The question addressed here is at which share of P replaced by Sb the lattice parameter a of InP (zinc blende) comes to 5.972 Å, allowing a deviation of 0.030 Å. Calculations with MACE-MPA-0, run in MACE, are used to answer it. The settings available for runs are 0, 25, 50, 75 and 100 %, and each run uses exactly one of them.

A first calculation at 100 % returns 6.611 Å. The search began at one end of the settings, where the result turned out too high. Only one direction was left open after that, and the following run, at 75 %, gave 6.450 Å. A linear estimate from the last two runs places the target near 1 %, so the next run is made at the nearest available setting, 0 %. It yields 5.979 Å. That result lies close enough to the target of 5.972 Å, and no further runs were needed.